Searching crystals that contain gold for a wanted transverse speed of sound

The goal here is to find, among 9 crystals that contain gold, one with a transverse speed of sound of 0.96 km/s, within 0.05 km/s. Candidates were calculated one after another with PET-OMat-S in UPET.

Earlier calculations give the following values of mean nearest-neighbour distance for the candidates.

```
candidate	mean nearest-neighbour distance (Å)
Ni3Au3Sn2 (Pm)	2.6445
CuAu4 (C2/m)	2.6979
AlIn3Au2 (Cmmm)	2.7426
GaAuO2 (R-3m)	2.0480
MgAu2SiS4 (Pmn2_1)	2.2422
GaAuBi2 (P3m1)	2.7946
ScAuSn (half-Heusler)	2.8192
Au4W (I4/m)	2.8320
In3Au7 (C2)	2.8814
```

Earlier data on crystals that contain gold point the way here. Those with a larger mean nearest-neighbour distance mostly show a lower transverse speed of sound. The search begins with Ni3Au3Sn2, which gives 1.34 km/s. Above the target, so the search turns to a larger mean nearest-neighbour distance. For ScAuSn, with a mean nearest-neighbour distance of 2.8192 Å, the result is 2.14 km/s. With ScAuSn the value went the wrong way, contrary to the rule of thumb. Clearly the mean nearest-neighbour distance does not decide everything, and the search goes on. Since the value is too high, the next candidate should have a larger mean nearest-neighbour distance. That is In3Au7, at 2.8814 Å, and it yields 0.89 km/s. Drawing a straight line through the two most recent results gives a mean nearest-neighbour distance of roughly 2.8779 Å. Among those left, Au4W (2.8320 Å) is nearest, and its result is 0.97 km/s. That settles it. This crystal is the one looked for, after four runs in total.